Screening crystals of space group R-3m by elastic constant C12

Which of these 10 crystals of space group R-3m reaches an elastic constant C12 of 10 GPa, within 1 GPa? We find out by running PET-OMat-S+D3(BJ) in UPET 0.3.1 on one candidate after another. We start from known values. Earlier calculations give the following mean nearest-neighbour distances:

```
candidate    mean nearest-neighbour distance (Å)
InAgCl4                                    2.480
LiInCl4                                    2.421
Zn3CdCl8                                   2.494
MgCl2                                      2.503
PbBi6Se10                                  2.921
Y2Sc3N5                                    2.301
NiO2                                       1.867
Bi2Se3                                     2.904
Mg2PI                                      2.714
Cs4ZrHfBr12                                2.900
```

The choice is guided by earlier results for crystals of space group R-3m, in which those with a larger mean nearest-neighbour distance mostly have a lower elastic constant C12.

The first candidate, Zn3CdCl8, comes out at 27 GPa.

That is too high, so next we take a crystal with a larger mean nearest-neighbour distance: Cs4ZrHfBr12, whose mean nearest-neighbour distance is 2.900 Å. It gives 10 GPa.

That is within the tolerance, so the search is over.